For Zr2TiAl (R-3m), the strain along [11-20] under uniaxial stress is to be found at which the transverse strain comes to -0.3 %, with a tolerance of 0.1 %. The runs are done with EAM in LAMMPS. No settings other than -1.6, -0.8, +0.8 and +1.6 % are accessible for the runs.

The first run is made at +1.6 %, and -0.6 % is obtained. Because a crystal that is stretched in one direction usually shrinks across it, a value that is too low indicates on which side the next setting should lie. The setting +0.8 % was taken and yielded -0.3 %. The result lies close enough to the target, and no further runs are needed. In total, two runs were made.